Calculations with PBE (VASP) are used to find the pressure that brings the mean nearest-neighbour distance of Li3Sb (Fm-3m) to 2.73 Å, within 0.01 Å. Calculations are available only at the following settings: 0, 1.5, 3 and 4.5 GPa.

Starting at 0 GPa, the calculation returns 2.84 Å.

The current value is too high. Since pressure usually brings the atoms closer together, the next run uses 3 GPa and gives 2.77 Å.

From a straight line through the last two runs, the target lies at about 4.7 GPa. The run at 4.5 GPa, the closest available setting, gives 2.74 Å.

The target of 2.73 Å is thus reached within tolerance after three runs.